I searched 11 crystals of space group R3m that contain sulfur for a minimum direct gap of 0.55 eV, with a tolerance of 0.06 eV, calculating one candidate at a time with r2SCAN in VASP 6.6.1. For the structures I used PBE relaxations done in advance, with a different method from the one used here.

Here are the candidates with their known mean atomic mass:

\begin{tabular}{lr}
\hline
candidate & mean atomic mass (u) \\
\hline
SnPbSeS & 109.24 \\
GeSnTeS & 87.75 \\
Mg3Zn4Se5S2 & 56.67 \\
Cd5Te2Se2S & 100.73 \\
Pb4TeSeS2 & 137.44 \\
Cd2SeS & 83.96 \\
SnPbTeS & 121.39 \\
MgS & 28.18 \\
MgZn2Cd2S5 & 54.02 \\
Ge3PbSe3S & 86.76 \\
Pb7Se3S4 & 129.68 \\
\hline
\end{tabular}

I chose the next candidate using a trend from earlier results: for crystals of space group R3m that contain sulfur, a higher mean atomic mass mostly means a smaller minimum direct gap. I started with Cd5Te2Se2S, which gives 0.47 eV. That is too low. The next candidate has a lower mean atomic mass. It is GeSnTeS, at 87.75 u, and it gives 0.55 eV. So this crystal is the answer, after two runs.